## Finding the biaxial strain in the (001) plane that gives SiO2 (P1) a target band gap

At which biaxial strain in the (001) plane does SiO2 (P1) attain a band gap of 6.695 eV, within 0.010 eV? LDA calculations in CP2K 2026.2 address this. Prior to these calculations, the geometries were relaxed using PBEsol. Within this study, simulations are restricted to -2, -1, 0, +1 and +2 %.

We start at -1 % and obtain 6.946 eV. The value exceeds the target. Since a single run gives no direction, we try +1 % next, obtaining 6.809 eV. The linear estimate from the last two runs is about +2.7 %. At +2 %, nearest to it, the result is 6.693 eV. Since this matches the target of 6.695 eV within the tolerance, no further runs are needed.